### Search for a target mean nearest-neighbour distance among crystals that contain palladium

The aim is to find, among 15 crystals that contain palladium, one with a mean nearest-neighbour distance of 2.949 Å to within 0.030 Å. Candidates are calculated one after another using PBEsol in VASP.

For all candidates, the mean atomic mass is known already, as listed here.

| candidate | mean atomic mass (u) |
|---|---|
| Fe2PdRu (P4/mmm) | 80 |
| Cs3RbPd2C4 (Cm) | 75 |
| In2NiAuPd2 (P3m1) | 116 |
| FeCoCuPd (Pmmm) | 71 |
| In2NiPdSn4 (P-3m1) | 109 |
| FeCoNi3Pd3 (P4mm) | 76 |
| CoPd (NiAs type) | 83 |
| Cd3PdN (Pm-3m) | 92 |
| InNiCuPd (Pmmm) | 86 |
| La2PdPtBi2 (R3m) | 166 |
| FeCo3Ni3Pd2 (P31m) | 69 |
| VPd3 (I4/mmm) | 93 |
| Y2ZnPdSn4 (P4/mmm) | 103 |
| Rb4PdPtC4 (P-3m1) | 69 |
| PdRu (P4/mmm) | 104 |

Earlier results for crystals that contain palladium show that those with a higher mean atomic mass mostly have a larger mean nearest-neighbour distance, and this guides the choice. First in line is Cd3PdN. Its calculated mean nearest-neighbour distance is 2.407 Å. Too low a result leads to In2NiAuPd2, a candidate with a higher mean atomic mass (116 u). The calculation gives 2.678 Å. A higher mean atomic mass is needed after this low result, and La2PdPtBi2, at 166 u, is calculated next, giving 2.956 Å. This crystal is therefore the one sought, and the search ends.